Which of the crystals that contain aluminium meets the formation energy requirement

We search 10 crystals that contain aluminium for a formation energy of -0.18 eV/atom within 0.04 eV/atom, running PBEsol in VASP 6.6.1 on one candidate after another. Earlier calculations supply the volume per atom for every candidate. The table collects these values.

| candidate | structure | volume per atom (Å³) |
|---|---|---|
| AlGaSbAs | Pm | 25.9 |
| Al4NiIrRu2 | Pmm2 | 12.9 |
| AlGa3SbN3 | P3m1 | 14.8 |
| Al6Sb3AsP2 | P31m | 25.0 |
| AlInBiP | P3m1 | 28.4 |
| YAlAs2 | P4/mmm | 21.8 |
| LaTiAlPbO6 | F-43m | 11.4 |
| AlGa3Sb2As2 | P-4m2 | 25.8 |
| YAl4GaN6 | Cm | 11.7 |
| AlGa2P3 | I-4m2 | 20.2 |

Within crystals that contain aluminium, a larger volume per atom mostly means a higher formation energy, as earlier results show. This trend steers the selection. The search begins with AlInBiP. Its formation energy comes out at -0.06 eV/atom. The result exceeds the target. We move to a smaller volume per atom and take AlGaSbAs (25.9 Å³), which yields -0.20 eV/atom. The result lies within the tolerance, so this is the crystal we look for, found after two runs.